Runs with WC in GPAW 26.7.0 are used to find a crystal with a maximum atomic spin moment of 0.857 μB, within 0.070 μB. There are 11 crystals that contain platinum to choose from, and they are calculated one at a time. These calculations start from structures relaxed with PBE.

Previous calculations provide the density of states near the Fermi level of all candidates. The table below lists them.

| candidate | DOS within 0.2 eV of the Fermi level (states/eV per atom) |
|---|---|
| CoPt (CsCl type) | 1.686 |
| FeCoNiPt (Pmmm) | 0.709 |
| Cd3CoAgPt3 (P4mm) | 0.795 |
| CoPt (P4/mmm) | 1.155 |
| Co2Cu4PdPt (P4mm) | 0.747 |
| TiFeCoPt (P4mm) | 0.916 |
| Fe2PdPt (P4mm) | 0.765 |
| Ni2PdPt (P4mm) | 1.407 |
| Fe2PdPt (P4/mmm) | 0.670 |
| Al2CoNi2Pt (P4mm) | 0.848 |
| MnFe2Pt3 (P4/mmm) | 0.717 |

The choice of candidates is guided by earlier results. For crystals that contain platinum, those with a higher density of states near the Fermi level mostly have a smaller maximum atomic spin moment.

1. The first run is for Fe2PdPt (P4/mmm). It gives 2.887 μB.
2. This is above the target. The next crystal is Ni2PdPt, whose density of states near the Fermi level of 1.407 states/eV per atom is higher. It gives 0.823 μB.

The tolerance is met. The search ends after two runs.